We asked at which pressure the lattice parameter c of Mn3Ge (P6_3/mmc) reaches 4.085 Å, to within 0.004 Å, and answered this with PBEsol calculations in VASP 6.6.1. The setting can take only the values 0, 4, 8, 12 and 16 GPa, and no other values were available for the calculations.

The first run, at 0 GPa, gives 4.108 Å. At this point the value is too high. It is known that pressure usually shortens the lattice parameters. Following this, we chose 8 GPa, which gives 4.060 Å. The linear estimate based on the last two runs is about 3.8 GPa. At 4 GPa, the nearest setting available, the result is 4.083 Å. At 4 GPa, the result of 4.083 Å lies within the tolerance, and the search ends after three runs.

For reference, every run discussed so far is collected in the following table in the order it was made.

| pressure (GPa) | c (Å) |
|---|---|
| 0 | 4.108 |
| 8 | 4.060 |
| 4 | 4.083 |